# Finding the biaxial strain in the plane normal to [001] that gives Ti2InB2 (P-6m2) a chosen volume per atom

For Ti2InB2 (P-6m2), we look for the biaxial strain in the plane normal to [001] that gives a volume per atom of 12.48 Å³, to within 0.10 Å³. Each run is a PBEsol calculation in the unnamed plane-wave code. Only the settings -2.73, -2.47, 0, +1.35, +1.63 and +1.81 % are open to calculation, and no values in between can be tried.

At 0 %, the starting point, the result is 12.66 Å³. So far the value is too high. Physics gives a clear hint here: stretching a crystal usually gives it more volume. Following that hint, we move to -2.47 % and obtain 12.18 Å³. Here the search cannot succeed. The target of 12.48 Å³ falls between the results for the adjacent settings -2.47 % and 0 %, and neither is within the tolerance. The nearer result belongs to 0 % and is 12.66 Å³. A straight-line estimate puts the target at about -0.93 %.